The question is which of 11 crystals of three elements comes within 0.02 Å of a mean nearest-neighbour distance of 2.69 Å. Calculations with LDA in GPAW check one candidate at a time.

The table gives the known mean atomic mass of each candidate.

| candidate | mean atomic mass (u) |
|---|---|
| TiNbSi2 (Pmmm) | 49 |
| Hg4TeSe3 (Cm) | 146 |
| MnZn2Ni (P4/mmm) | 61 |
| GaSiGe2 (P1) | 61 |
| Ca2ZrO4 (I4/mmm) | 34 |
| TaW2Mo (F-43m) | 161 |
| ReMoTe4 (P-6m2) | 132 |
| Hg2TeSe (P-4m2) | 152 |
| AlGa4As5 (Cm) | 68 |
| W3Si4Ge2 (C2/m) | 90 |
| HfSi2O6 (C222) | 37 |

For crystals of three elements, earlier results link a higher mean atomic mass to a larger mean nearest-neighbour distance in most cases. The search uses this to pick candidates.

1. For TiNbSi2, the first candidate, the calculation gives 2.56 Å.
2. The value is too low. Next comes AlGa4As5, with a higher mean atomic mass of 68 u, and it gives 2.44 Å.
3. The result for AlGa4As5 breaks the expected trend and moves away from the target, so more than the mean atomic mass counts. Since the value is too low, we choose W3Si4Ge2, whose mean atomic mass is higher at 90 u. Its result is 2.59 Å.
4. Since the value is too low, we choose ReMoTe4, whose mean atomic mass is higher at 132 u. Its result is 2.67 Å.

That is within the tolerance, so this crystal is the one sought. The search stops here.